**How we picked a crystal by its minimum direct gap from crystals that contain molybdenum**

The search ran over 9 crystals that contain molybdenum, looking for a minimum direct gap of 2.75 eV within 0.10 eV. Candidates were calculated one after another with GLLB-SC in GPAW 26.7.0. All the crystal structures had been relaxed beforehand with r2SCAN+rVV10, and those were the structures the calculations used.

For every candidate the mean atomic mass was on hand from the start, listed in the table below.

```
candidate         mean atomic mass (u)
MoO3 (P2_1/m)                     36.0
Mo2TeSe2S (P3m1)                  84.9
Hg2MoO4 (C2/c)                    80.2
MoO3 (Pnma)                       36.0
MoTe2 (P6_3/mmc)                 117.0
Mo4TeS7 (R3m)                     61.3
W2Mo2Se7S (P3m1)                  95.4
WMo3Se8 (Pmm2)                    92.0
WMoTeSe3 (Cm)                    107.4
```

Among crystals that contain molybdenum, earlier results showed a higher mean atomic mass mostly going with a smaller minimum direct gap, and that guided which candidate we picked.

The first candidate was MoO3 (P2_1/m), and its minimum direct gap came out as 4.42 eV. With the result above the target, we chose Hg2MoO4, which had a higher mean atomic mass at 80.2 u, and got 2.76 eV. That result met the target, and we were done after two runs.